## Tuning the volume per atom of CdSiAs2 (I-42d) by biaxial strain in the (001) plane

At which biaxial strain in the (001) plane does the volume per atom of CdSiAs2 (I-42d) reach 23.711 Å³, within 0.030 Å³? This was determined by WC calculations in GPAW. Only the following settings can be computed: 0, +1.5, +3 and +4.5 %.

The value obtained at +1.5 %, the starting point, is 23.975 Å³.

So far the value is too high. It is known that stretching a crystal usually gives it more volume. The search therefore continues with 0 %, and the result is 23.726 Å³. The tolerance is satisfied with this run, which concludes the search after two runs.